We searched for the biaxial strain in the (001) plane that brought the density of Ba2TiSnO6 (Fm-3m) to 6.708 g/cm³, to within 0.007 g/cm³, using rigid-ion Morse calculations in LAMMPS. Only a fixed set of settings was available for the simulations: -2.25, -1.5, -0.75 and 0 %.

Starting at 0 %, the calculation returned 6.658 g/cm³.

The value so far was too low. Since stretching a crystal usually lowers its density, the next run used -1.5 %, which gave 6.757 g/cm³.

The last two runs, joined by a straight line, pointed to roughly -0.76 %. At -0.75 %, the closest setting on offer, the result was 6.708 g/cm³.

The value was within the tolerance of the target, which ended the search after three runs.